Among 12 crystals of two elements, the workflow searches for one with a minimum direct gap of 3.049 eV within 0.200 eV. The minimum direct gap is obtained from rSCAN calculations in Quantum ESPRESSO 7.5, one candidate at a time. The crystal structures used here were relaxed beforehand with PBE.

The mean atomic mass of each candidate is already known and is listed below.

| candidate | mean atomic mass (u) |
|---|---|
| Cs2S3 (Cmc2_1) | 72.4 |
| CdS (NiAs type) | 72.2 |
| La2O3 (P6/mmm) | 65.2 |
| SiO2 (Pna2_1) | 20.0 |
| TiO2 (P4_2/nmc) | 26.6 |
| WO3 (P6/mmm) | 58.0 |
| Ta2O5 (Cm) | 63.1 |
| RuSi (P2_13) | 64.6 |
| CuCl (wurtzite) | 49.5 |
| NaBr (rock salt) | 51.4 |
| SiO2 (rutile) | 20.0 |
| Si3N4 (P6_3/m) | 20.0 |

In earlier results for crystals of two elements, the minimum direct gap mostly falls as the mean atomic mass rises, so that a higher mean atomic mass goes with a smaller minimum direct gap. The candidates are chosen accordingly.

Starting with Cs2S3, the calculated minimum direct gap is 1.612 eV. Since the value is too low, a candidate with a lower mean atomic mass is chosen next. This is Ta2O5, whose mean atomic mass is 63.1 u, and its result is 3.196 eV. This value matches 3.049 eV within the tolerance, so this crystal is the one that was looked for.